At what pressure is the mean nearest-neighbour distance of AgW3 (P2/m) equal to 2.698 Å, within 0.001 Å? We answer with EAM runs in LAMMPS. The available settings are limited to 0, 2.5, 5 and 7.5 GPa.

Run 1, at 2.5 GPa, gives 2.711 Å. With the value too high and given that pressure usually brings the atoms closer together, the search moves to 5 GPa. Result: 2.705 Å. A linear estimate gives about 7.9 GPa. The nearest setting that can be run is 7.5 GPa. It gives 2.698 Å. This lies within the tolerance, so the search ends after three runs.